# Screening crystals of three elements for a target volume per atom

The question was which of these 10 crystals of three elements has a volume per atom of 22.48 Å³, give or take 0.40 Å³. I ran the candidates one by one with MS-PBEl in VASP. The mean atomic mass is already known for every candidate. Here it is:

| candidate | structure | mean atomic mass (u) |
|---|---|---|
| MgCdS2 | P4/mmm | 50.2 |
| YAgO2 | P6_3/mmc | 57.2 |
| TiNiGe | half-Heusler | 59.7 |
| Nb2MoO8 | Cmm2 | 37.3 |
| Ge3SnO8 | Immm | 38.7 |
| CdSnS2 | P4/mmm | 73.8 |
| MgTiSe3 | R-3 | 61.8 |
| MgHfSe3 | R-3 | 87.9 |
| Ta3NbB4 | Pm-3m | 84.9 |
| MgZn4O5 | I-4m2 | 36.6 |

The choice follows a trend seen for crystals of three elements: where the mean atomic mass is higher, the volume per atom is mostly larger too.

MgCdS2 came first, with a result of 19.47 Å³.

That is too low, so I picked a crystal with a higher mean atomic mass: MgTiSe3, at 61.8 u. It gave 22.67 Å³.

This one fits, so I stopped here.